Search among crystals that contain germanium for a crystal with a set band gap

The question addressed is which of 10 crystals that contain germanium has a band gap of 0.54 eV, within 0.10 eV. The band gap is calculated one candidate at a time with PBEsol in FLEUR. Relaxation of the crystal structures was carried out earlier with r2SCAN.

The mean atomic mass of each candidate is already known and is listed below.

```
candidate           mean atomic mass (u)
GePbTeS (R3m)                        110
W2SiGe (Cmmm)                        117
Ti3GeC2 (P6_3/mmc)                    40
MgGeO3 (Cmcm)                         29
ZnCu2GeS4 (I-4)                       49
HfGeO4 (P4/nbm)                       53
Cu3Ge (P6_3/mmc)                      66
Mg2GeSnP4 (I-4)                       45
W3MoSi7Ge (Cm)                        76
Pt4GeTe5 (R-3m)                      149
```

For crystals that contain germanium, it is known from earlier results that a higher mean atomic mass mostly goes with a smaller band gap. Candidates are chosen with this in mind. A first calculation was made for Pt4GeTe5, giving 0.00 eV. The value is too low. The search moves to a lower mean atomic mass. For GePbTeS, with 110 u, the result is 0.61 eV. This crystal is therefore taken to be the one sought, and the search is concluded after two runs.